Finding the biaxial strain in the (001) plane that gives Co2CuAg (P2/m) a chosen volume per atom

Using PET-OMat-S in UPET, I searched for the biaxial strain in the (001) plane at which Co2CuAg (P2/m) has a volume per atom of 13.31 Å³, within 0.02 Å³. My runs can be set up at 0, +0.75, +1.5 and +2.25 % and nowhere else.

The first run, at 0 %, gives 12.92 Å³.

So far the value is too low. Since stretching a crystal usually gives it more volume, I moved to +1.5 %, which gives 13.18 Å³.

A straight line through the two latest runs points to about +2.25 %. The nearest available setting is +2.25 %, where I obtained 13.31 Å³.

That result lies close enough to the target of 13.31 Å³, and the search stops after three runs.

The table below records every run, in the order in which I performed them.

| strain (%) | volume per atom (Å³) |
|---|---|
| 0 | 12.92 |
| 1.5 | 13.18 |
| 2.25 | 13.31 |